I am searching for the biaxial strain in the (10-10) plane that brings the density of ScNi5 (P6/mmm) to 7.063 g/cm³, within 0.020 g/cm³. Each run is a PBE calculation in VASP 6.6.1. My runs have to be done at one of -1.2, 0, +1.2 and +2.4 %.

First setting tried: 0 %. Result: 7.262 g/cm³. So far the result is too high. I know that stretching a crystal usually lowers its density, so the next setting to try was +2.4 %. It gave 7.052 g/cm³. That matches 7.063 g/cm³ within tolerance. Done. For exactly 7.063 g/cm³, interpolation between runs gives a setting of about +2.27 %.